A worked example: setting the heat capacity at 300 K of InAs (zinc blende) through the share of In replaced by Al

Here the aim is to adjust the share of In replaced by Al until the heat capacity at 300 K of InAs (zinc blende) comes within 0.09 J/(K·mol of atoms) of 22.08 J/(K·mol of atoms). Each run is a calculation with PBEsol in Quantum ESPRESSO. The calculations can be carried out only at the following settings: 0, 25, 50, 75 and 100 %.

To begin with, we try 50 %, and the result is 23.03 J/(K·mol of atoms). The result exceeds the target. With only one point, the right direction is unknown, so a second calculation follows at 75 %. It gives 22.59 J/(K·mol of atoms). The direction was correct, but the target has not yet been reached. Continuing to 100 %, we obtain 22.11 J/(K·mol of atoms). Since this value is close enough to the target of 22.08 J/(K·mol of atoms), the search is complete. It took three runs.